Here the biaxial strain in its plane is varied until the film height of AgBiPCl (single layer) lies within 0.01 Å of 4.49 Å. Every run uses MACE-MPA-0 and the program MACE. Runs are available at -1, 0, +1 and +2 % only, so the answer must be sought among these settings.

At 0 % the calculation gives 4.53 Å. The value is above the target. One run alone does not show the direction to move in, so we try +1 % next and obtain 4.49 Å. The value is now close enough to 4.49 Å, and no further runs are needed.